### Searching over the biaxial strain in the (001) plane for a chosen in-plane stress of Si2GeSnO8 (Cmmm)

Using rigid-ion Morse in LAMMPS 22 Jul 2025, I searched for the biaxial strain in the (001) plane at which Si2GeSnO8 (Cmmm) has an in-plane stress of 4.3 GPa, within 0.8 GPa. The available runs are at -1.6, -0.8, +0.8 and +1.6 %, and computing at any other setting was not possible.

At -0.8 %, the first calculation comes out at -4.1 GPa. Given that more stretching needs more tensile stress and that the result is too low, +1.6 % is next. That run returned 7.3 GPa.

A straight line through the last two runs reaches the target at about +0.97 %. The nearest available setting is +0.8 %, which gives 3.8 GPa. With that, the target is met within tolerance and no further runs are needed.